The effective hole mass of HfP2S6 (Fdd2) depends on the biaxial strain in the (001) plane. We seek the setting that gives 1.493 mₑ, within 0.004 mₑ, using calculations with PBEsol in VASP. Only the settings -1, -0.5, 0, +0.5 and +1 % may be used for runs. Intermediate values are not accessible.

The calculation at −1 %, our starting point, gives 1.455 mₑ. The first run was placed at one end of the range of settings, and its result came out too low. Only settings on one side are left to try, so the search moves to 0 %, which gives 1.494 mₑ. The result is within the tolerance, so the target of 1.493 mₑ is met and no further runs are needed. By interpolation between the runs, a value of precisely 1.493 mₑ would be expected at about −0.026 %.